To pin down the share of Sc replaced by Al at which Sc3InO6 (R3) had an effective electron mass of 0.623 mₑ, within 0.010 mₑ, a series of PBE runs was made in CP2K. Before these calculations, the crystal structures had been relaxed with PBEsol. Only a fixed set of settings was available for the simulations: 0, 33.3, 66.7 and 100 %.

A first calculation at 33.3 % yielded 0.478 mₑ.

Too low, and with only one point the direction was unknown. A second run at 100 % gave 0.365 mₑ.

That step went the wrong way, so the next run was at 0 %, on the other side. It gave 0.617 mₑ.

This matched 0.623 mₑ closely enough, and the search was complete.

The following table gathers the runs described so far, from first to last.

```
share replaced (%)	electron mass (mₑ)
33.3	0.478
100	0.365
0	0.617
```